The goal is a lattice parameter c of 9.57 Å for Al2GaAs2P (P3m1), give or take 0.01 Å. The question is what pressure gets there. We use PBEsol calculations in SIESTA 5.4.2 to find out. Runs were possible at a fixed set of settings only. These were 0, 1.5, 3, 4.5 and 6 GPa.

At 6 GPa, the calculation gives 9.53 Å.

The current value is too low. Here the physics helps, since pressure usually shortens the lattice parameters. The next setting is therefore 4.5 GPa. It gives 9.58 Å. That is within the tolerance, and the search ends.